The question here is what thickness of a film with (11-20) faces brings the electron affinity of GaAlN2 (P3m1) to 3.47 eV, within 0.02 eV. Runs with PBE in GPAW 26.7.0 with local orbitals are used to find it. All crystal structures in this set come from an earlier relaxation with PBEsol. Calculations exist at 4.7, 6.3, 7.9 and 9.4 Å. Settings in between were not run.

At 4.7 Å, the first calculation gives 3.83 eV. The first run used a setting at one end of the available range, and its value came out too high. Only settings on one side of it remain, so the next run uses 6.3 Å. It gives 3.57 eV. That moved toward the target without reaching it. Going further, to 7.9 Å, gives 3.53 eV. The result came closer to the target but did not reach it, so the search continues to 9.4 Å. There the result is 3.46 eV. Since this falls within the tolerance, the search is complete.